Setting the minimum direct gap of HfO2 (Pnma) by varying the biaxial strain in the (010) plane

At which biaxial strain in the (010) plane does the minimum direct gap of HfO2 (Pnma) reach 5.56 eV, within 0.04 eV? Runs with HSE06@PBE in GPAW 26.7.0 answer this. The calculations start from structures already relaxed with PBE. The choice is limited to -2, -1, 0, +1 and +2 %, since calculations are possible at these settings and at no others.

First, -1 %: the run gives 5.35 eV.

Since the result is too low and a single run says nothing about direction, +1 % is tried next. The result is 5.00 eV.

A straight line through the last two runs reaches the target at about -2.2 %. The nearest available setting, -2 %, gives 5.54 eV.

This is within the tolerance. The search is complete after three runs.